Which of the crystals of space group Fmm2 that contain selenium has the wanted density

This search goes through 8 crystals of space group Fmm2 that contain selenium for a density of 7.02 g/cm³, within 0.07 g/cm³. PBEsol calculations in VASP 6.6.1 treat one candidate at a time. Candidates with their known mean atomic mass:

```
candidate     mean atomic mass (u)
GaCd2AgSe2S2                 78.06
ZnCu2SnSe2S2                 66.66
ZnCu2PbSe2S2                 77.72
CdAg2SnSe2S2                 83.62
ZnAg2GeSe2S2                 71.98
ZnCu2GeSe2S2                 60.90
Ga2Tl2Te3Se                 126.25
Ag2HgSnSe2S2                 94.64
```

In earlier results for crystals of space group Fmm2 that contain selenium, mean atomic mass and density mostly rise together. A candidate with a higher mean atomic mass is therefore expected to have a higher density.

For ZnCu2GeSe2S2, the first candidate, the density comes out as 5.11 g/cm³. Too low. Next comes Ag2HgSnSe2S2, with a higher mean atomic mass of 94.64 u. Result: 6.14 g/cm³. The last two results, joined by a straight line, reach the target at a mean atomic mass of about 123.47 u. Of those left, Ga2Tl2Te3Se (126.25 u) is closest. It gives 7.34 g/cm³. The search for 7.02 g/cm³ ends without a match. Results so far and the search rule point to a mean atomic mass between 94.64 u and 126.25 u. None of the remaining candidates lies there. Of all three runs, the one for Ga2Tl2Te3Se came closest, at 7.34 g/cm³.